Goal: find the pressure at which the lattice parameter a of NbCl3O (P4_2/mnm) equals 10.344 Å to within 0.030 Å. Method: PET-OMAD-S+D3(BJ) calculations in UPET 0.3.1. For this question, the set of allowed settings is fixed: 0, 1.5, 3 and 4.5 GPa.

At 0 GPa, the first run gives 10.655 Å. At this point the result is too high. It is known that pressure usually shortens the lattice parameters. Applying this, the next setting is 1.5 GPa, and the run gives 10.324 Å. This result is within the tolerance, and the search ends after two runs. An interpolation between the runs places exactly 10.344 Å at about 1.41 GPa.